Which of 10 crystals of three elements has a volume per atom of 12.0 Å³, within 0.3 Å³? The volume per atom is calculated with r2SCAN+SOC in the unnamed code, one candidate at a time.

The table gives the known mean atomic mass for every candidate.

```
candidate	mean atomic mass (u)
TiNbN2 (Pmm2)	42.20
Ta6RhIr (Pm-3)	172.60
MoSnO5 (Pmc2_1)	42.09
Hf2AlC (R-3m)	98.99
NbSiC (P4/nmm)	44.33
Ti3MoC4 (I4/mmm)	35.95
TaSiAs (P4/nmm)	94.65
MoSi2C3 (P3m1)	31.36
InBiS2 (P-6m2)	96.98
HfTaMo4 (Cmmm)	123.87
```

Earlier results for crystals of three elements show that those with a higher mean atomic mass mostly have a larger volume per atom. This guides the choice.

For TaSiAs, tried first, the volume per atom comes out at 16.1 Å³. Too high, hence NbSiC, with mean atomic mass 44.33 u, which is lower. It gives 11.9 Å³. This crystal is therefore the answer, found after two runs.